Target volume per atom of W2N (P-3m1): search over pressure

At which pressure does the volume per atom of W2N (P-3m1) reach 11.92 Å³, within 0.01 Å³? This is determined by calculations with PBEsol in the unnamed plane-wave code. No settings other than -2, -1, 0, 0.3, 0.7, 3 and 5 GPa were considered in the calculations.

The search is started at 0.3 GPa, where 12.01 Å³ is obtained. The next run used 5 GPa, which gave 11.86 Å³. This setting was chosen on the side indicated by physics, since pressure lowers the volume per atom and the preceding value was too high.

A linear estimate through the last two results gives about 3.12 GPa. The closest available setting, 3 GPa, is used next and yields 11.92 Å³. The deviation from the target is within the tolerance. The search was therefore closed.